The aim is to find, among 10 phosphorus-doped crystals, one with a substitution energy of 0.92 eV to within 0.03 eV. Each candidate is calculated in turn with rev-vdW-DF2 in VASP 6.6.1.

Earlier calculations give the change in volume per atom of each candidate:

```
candidate    crystal structure                                                               defect  change in volume (%)
WMoTe2SeS                 P3m1                                            P-doped, cell of 24 atoms                 −1.54
PtSn2S6                   C2/m                                            P-doped, cell of 27 atoms                 −3.00
Ga2TeSe                    R3m  P-doped, −1.2% biaxial strain in the (0001) plane, cell of 28 atoms                 −2.43
ZrHf2Te2Se4               P3m1                                            P-doped, cell of 36 atoms                 −1.45
TaWSe2S2                  P3m1                                            P-doped, cell of 24 atoms                 −0.12
AlGe2SbTe5                P3m1                                            P-doped, cell of 36 atoms                 −2.56
GeBiSbTe4                  R3m                                            P-doped, cell of 28 atoms                 −2.52
Ga3InS4                   P3m1                                            P-doped, cell of 32 atoms                 −0.81
TiMoTe3Se                 P3m1                                            P-doped, cell of 24 atoms                 −1.58
Ge2SnTe2Se                P3m1                                            P-doped, cell of 24 atoms                 −2.01
```

Earlier results for phosphorus-doped crystals show that those with a larger change in volume per atom mostly have a higher substitution energy. This guides the choice of candidates.

1. First, P-doped Ga3InS4: the result is 1.74 eV.
2. The result exceeds the target. We move to a smaller change in volume per atom and take P-doped AlGe2SbTe5 (−2.56 %), which yields 0.69 eV.
3. The straight line through the last two results reaches the target at a change in volume per atom of about −2.18 %. Next is P-doped Ge2SnTe2Se, whose change in volume per atom of −2.01 % is nearest, and the result is 0.98 eV.
4. From the last two results, a linear estimate points to a change in volume per atom of roughly −2.12 %. Among those left, P-doped Ga2TeSe is closest with −2.43 %. It returns 1.16 eV.
5. Against the rule of thumb, P-doped Ga2TeSe took the value further from the target. The change in volume per atom alone does not decide the outcome, and we go on. Since the value is above the target, we turn to P-doped GeBiSbTe4, with a smaller change in volume per atom of −2.52 %. It returns 0.94 eV.

That meets the target of 0.92 eV within the tolerance. The search ends here, after five runs.